A crystal with a target minimum direct gap among crystals that contain magnesium

The question is which of 9 crystals that contain magnesium has a minimum direct gap of 0.8 eV, within 0.1 eV. I calculated the minimum direct gap one candidate at a time with PBEsol in the unnamed code.

Here is the formation energy for each candidate, taken from earlier calculations:

```
candidate   structure  formation energy (eV/atom)
NaMgAlSe3        C2/c                     -0.8723
MgTiGeO5         Amm2                     -2.5036
MgHgS2           P3m1                     -0.8033
MgSc2GeO6      P2_1/c                     -2.8894
Mg2TeS           P3m1                     -1.0746
SrMgC4           Cmmm                      0.3436
MgHgTe2         I-42d                     -0.4727
MgZn2O3          P3m1                     -1.8656
Mg2GaAgTe4      I-42m                     -0.5104
```

Among crystals that contain magnesium, a higher formation energy has mostly gone with a smaller minimum direct gap in earlier results. I relied on that when picking candidates.

I began with MgZn2O3. Its minimum direct gap comes out at 1.2 eV. Since the value is too high, the next choice is NaMgAlSe3, whose formation energy is higher at -0.8723 eV/atom. The result is 1.1 eV. This is too high, so a crystal with a higher formation energy is next: Mg2GaAgTe4, with -0.5104 eV/atom. It gives 1.2 eV. That result for Mg2GaAgTe4 goes against the trend, so the formation energy alone doesn't decide it. I continued from this point. With the value too high, the next candidate is MgHgTe2, with a higher formation energy (-0.4727 eV/atom). It yields 0.8 eV. This is the one, and the search ends here.